**Which of the crystals of two elements has the wanted bulk modulus**

Among 8 crystals of two elements, one with a bulk modulus of 153.93 GPa is sought, within 4.00 GPa. The bulk modulus comes from PW91 runs in GPAW, one candidate after the other.

Each candidate's formation energy is already known from earlier calculations, as listed below.

\begin{tabular}{lrr}
\hline
candidate & structure & formation energy (eV/atom) \\
\hline
ScAl3 & Cu3Au type & -0.47 \\
AlSb & wurtzite & -0.21 \\
InSb & zinc blende & -0.14 \\
GaSb & zinc blende & -0.18 \\
BN & wurtzite & -1.20 \\
AlSb & zinc blende & -0.22 \\
LuAl3 & Cu3Au type & -0.42 \\
LiAl3 & Cu3Au type & -0.12 \\
\hline
\end{tabular}

Among crystals of two elements, a higher formation energy has mostly gone with a lower bulk modulus in earlier results. The choice follows this trend. First: BN. Result: 375.11 GPa. That is too high, so the next candidate has a higher formation energy: LiAl3, at -0.12 eV/atom. It gives 62.29 GPa. By a straight line through the two latest results, the target lies near a formation energy of -0.44 eV/atom. LuAl3, at -0.42 eV/atom, is nearest and gives 78.77 GPa. Too low. Next comes ScAl3, with a lower formation energy of -0.47 eV/atom. Result: 85.16 GPa. After four runs, no match has been found. The results and the guiding rule place the formation energy of the wanted crystal between -1.20 eV/atom and -0.47 eV/atom, but no untried candidate lies in that interval. The nearest value came from ScAl3: 85.16 GPa.